Picking a crystal by density among crystals of space group Pm-3m

The goal is a density of 8.82 g/cm³, within 0.30 g/cm³. There are 12 crystals of space group Pm-3m to choose from, and each is calculated with PBE in VASP 6.6.1 only when needed.

Each candidate's mean atomic mass is given below. It does not need to be calculated:

| candidate | mean atomic mass (u) |
|---|---|
| Hf4Br | 158.77 |
| GaOs4 | 166.13 |
| YZn3Hg | 97.13 |
| Sn3C2 | 76.03 |
| Tm3BF | 107.32 |
| Nb2C3 | 44.37 |
| Si3N4 | 20.04 |
| Gd | 157.25 |
| Si3Se2 | 48.44 |
| Zr2B3 | 42.98 |
| Tb4S | 133.56 |
| Pt3Ge5 | 118.55 |

The choice is guided by earlier results for crystals of space group Pm-3m, where a higher density is mostly found together with a higher mean atomic mass. The search begins with GaOs4, whose density is 16.04 g/cm³. That is too high, so the next candidate should have a lower mean atomic mass: Si3Se2, with 48.44 u. It gives 3.19 g/cm³. A straight line through the last two results puts the target at a mean atomic mass of about 100.00 u. Among the candidates left, YZn3Hg comes nearest (97.13 u), and it gives 6.80 g/cm³. Taking a straight line through the last two points, the target falls at a mean atomic mass of about 124.37 u. Nearest among the rest is Pt3Ge5 at 118.55 u, giving 10.87 g/cm³. Drawing a straight line through the last two results gives a mean atomic mass of about 107.76 u. The closest remaining candidate is Tm3BF, at 107.32 u, which gives 8.84 g/cm³. Since the result lies within the tolerance, the search is over and this crystal is the one sought.